At which pressure does the lattice parameter c of Sr2H2BrCl (P4mm) come to 6.3833 Å, within 0.0400 Å? This question is addressed by PET-OMAD-S calculations performed with UPET 0.3.1. No settings other than 0, 4, 8, 12 and 16 GPa were included in the calculations.

The first calculation, at 0 GPa, gives 7.0764 Å. The present value is too high. Because pressure usually shortens the lattice parameters, the appropriate next setting is 4 GPa, and this yields 6.7532 Å. A linear estimate from the two latest runs gives approximately 8.6 GPa. Running at the nearest available setting, 8 GPa, yields 6.5491 Å. The last two runs, joined by a straight line, indicate a setting of about 11.2 GPa. The nearest available choice is 12 GPa, returning 6.3926 Å. As this matches 6.3833 Å within the tolerance, the procedure is complete after four runs.